The change in volume per atom of bromine-doped crystals that contain sulfur: locating a target value

Calculations with PET-OMAD-S in UPET are used to search 10 bromine-doped crystals that contain sulfur for one with a change in volume per atom of 2.185 %, within 0.050 %. Only one candidate is calculated at a time.

Earlier calculations give the distance to the site's neighbours of the candidates, which is tabulated below.

| candidate | crystal structure | defect | mean distance to neighbours (Å) |
|---|---|---|---|
| Mg3ZnTe2S2 | Cmm2 | Br-doped, cell of 32 atoms | 2.928 |
| ZnHgS2 | P6_3mc | Br-doped, cell of 32 atoms | 2.775 |
| Cu3AsS4 | Pmn2_1 | Br-doped, cell of 32 atoms | 2.592 |
| PbS2 | I4/mcm | Br-doped, cell of 24 atoms | 2.887 |
| ZnCdSeS | P3m1 | Br-doped, cell of 36 atoms | 2.740 |
| Ag2GeS3 | Cmc2_1 | Br-doped, cell of 48 atoms | 2.414 |
| TiWCS | P-6m2 | Br-doped, cell of 32 atoms | 2.741 |
| V5S4 | I4/m | Br-doped, cell of 27 atoms | 2.539 |
| Ta4SeS | P4mm | Br-doped, cell of 24 atoms | 2.829 |
| Zn5CdS6 | P3m1 | Br-doped, cell of 36 atoms | 2.719 |

Earlier results for bromine-doped crystals that contain sulfur show that those with a larger distance to the site's neighbours mostly have a larger change in volume per atom. This is used to guide the choice of the next candidate. The first candidate chosen is Br-doped Cu3AsS4. Its change in volume per atom is calculated as 2.030 %. As the result is too low, Br-doped Zn5CdS6 is taken next, its distance to the site's neighbours of 2.719 Å being larger. The calculation gives 2.145 %. The search is concluded here, as this crystal gives the required value.